Among 14 crystals that contain germanium, the aim is one with a minimum direct gap of 3.887 eV, within 0.200 eV. Candidates are calculated one after another with SCAN in VASP. The geometries come from a prior relaxation with r2SCAN. Each candidate's mean atomic mass is known beforehand and listed here.

| candidate | structure | mean atomic mass (u) |
|---|---|---|
| WSiGeO6 | P2 | 42.3 |
| SiGeO4 | P-3m1 | 27.5 |
| Si3Ge3N8 | Pm | 29.6 |
| Ca2GeO4 | Pbam | 31.0 |
| HfSi2GeO8 | P3m1 | 36.3 |
| SiGe | Ama2 | 50.4 |
| Tl3GeF7 | P4/mbm | 74.4 |
| Ba3GeSe4 | P4/mmm | 100.1 |
| ZrHfGeO6 | P3m1 | 48.7 |
| Ca2Ge | Pnma | 50.9 |
| Si3Ge3SnC | Cm | 54.1 |
| HfSiGe4N8 | R3m | 43.5 |
| MgGeP2 | P-4m2 | 39.7 |
| ZrHfGe2O8 | Amm2 | 45.2 |

The choice of candidates rests on earlier results for crystals that contain germanium: those with a higher mean atomic mass mostly have a smaller minimum direct gap.

First candidate: HfSiGe4N8, giving 2.274 eV. Too low. I moved to a lower mean atomic mass with SiGeO4 (27.5 u), which gives 4.673 eV. The last two results give a linear estimate of about 32.7 u for the mean atomic mass. Among the remaining candidates, Ca2GeO4 is nearest at 31.0 u. It gives 3.455 eV. The value is too low, so a lower mean atomic mass is needed. Si3Ge3N8, at 29.6 u, gives 3.822 eV. That meets the target of 3.887 eV, and the search stops after four runs.